I wanted to find the thickness of a film with (110) faces at which TiRu (CsCl type) has a density of states near the Fermi level of 0.633 states/eV per atom (tolerance 0.004 states/eV per atom), so I ran GPAW 26.7.0 with r2SCAN at several settings. I can't choose the setting freely. The runs can be done at 6.5, 8.6, 10.8 and 12.9 Å and at no other values.

The first calculation was at 6.5 Å. It came out at 0.658 states/eV per atom. The value from my first run was too high, and that run had used the last setting available in that direction. That left one side only, so I tried 10.8 Å and got 0.622 states/eV per atom. With 6.5 Å and 10.8 Å on either side of the target, the next run was at 8.6 Å. It gave 0.631 states/eV per atom. That falls within the tolerance, so I did not need further runs. It took three runs in all.